Biaxial strain in the (001) plane as a handle on the density of Al3Ga3In2N8 (Pm)

We look for the biaxial strain in the (001) plane that gives Al3Ga3In2N8 (Pm) a density of 5.48 g/cm³, within 0.01 g/cm³, using PET-OMat-S calculations in UPET. You may choose from -3, -2, -1 and 0 %, and no other settings are possible.

At −1 %, the first run gives 5.39 g/cm³. So far the result is too low, and it is known that stretching a crystal usually lowers its density. The search therefore continues with −2 % and obtains 5.48 g/cm³. The target of 5.48 g/cm³ is now met within the tolerance, and the search is complete.